Searching crystals of three elements for a wanted band gap

Here we have 12 crystals of three elements, and we look for one with a band gap of 3.5 eV, within 0.2 eV. The band gap is calculated for one candidate at a time with PBE0@PBE in GPAW. The crystal structures themselves come from an earlier relaxation with PBE, a separate method.

For every candidate, the mean atomic mass is known in advance:

| candidate | structure | mean atomic mass (u) |
|---|---|---|
| Zn2CdO3 | Imm2 | 49 |
| HfSnO4 | Pnc2 | 60 |
| SnSiO4 | C222_1 | 35 |
| SiGeO4 | F-43m | 27 |
| Ta3NbO10 | Pmm2 | 57 |
| Ag2SiF6 | Fm-3m | 40 |
| TaNO | P2_1/c | 70 |
| Y3GaO6 | R3 | 43 |
| GaAlP2 | R3m | 40 |
| ZrHfO4 | Cmmm | 56 |
| Hf2SiN4 | I-42d | 63 |
| CaCdF4 | Pmmn | 38 |

We can use a trend seen in earlier results for crystals of three elements. Those with a higher mean atomic mass mostly have a smaller band gap, which tells us where to look.

For ZrHfO4, the first one we try, the band gap is 6.4 eV. That is too high, so next we try a crystal with a higher mean atomic mass: Hf2SiN4, whose mean atomic mass is 63 u. It gives 3.5 eV. This crystal meets the target of 3.5 eV, so no more candidates need to be checked. In total the search took two runs.